Finding the biaxial strain in the (010) plane at which AlIn2Cu3O6 (C2/m) reaches a target minimum direct gap

Which biaxial strain in the (010) plane gives AlIn2Cu3O6 (C2/m) a minimum direct gap of 0.99 eV? We accept results within 0.02 eV. The calculations use CP2K with PBE. Before these calculations, all structures had been relaxed with PBEsol. Only a fixed set of settings can be used. These are 0, +1.5, +3 and +4.5 %.

Our first calculation is at 0 %. It yields 1.19 eV. The first setting lies at the end of the range. Its value is too high. So the search continues on the one side that is left, with +3 %. This gives 0.98 eV. This is close enough to 0.99 eV. The search ends after two runs.